Which of 9 crystals of space group P31m has a lattice parameter a of 5.373 Å, within 0.090 Å? The lattice parameter a is calculated with PBE+D4 in CP2K, one candidate at a time. The mean atomic mass of each candidate is already known and is listed in the table below.

```
candidate    mean atomic mass (u)
Li4Se6CO                     44.1
Li3Al2GaO6                   20.0
AlGa2In3N6                   49.6
AlGa2In3As6                  80.0
AlGa2In3Sb6                 103.5
Li4CS6O                      20.7
AlGa2In3P6                   58.1
Li3AlGa2O6                   23.6
AlGa3In2Sb6                  99.7
```

To choose among the candidates, we use what earlier results for crystals of space group P31m show: a higher mean atomic mass mostly comes with a larger lattice parameter a.

We begin with AlGa2In3N6. Its lattice parameter a comes out as 5.810 Å.

Because this is too high, we try Li3AlGa2O6, which has a lower mean atomic mass (23.6 u), and obtain 5.389 Å.

That is within the tolerance of the target, and this crystal is the one we wanted.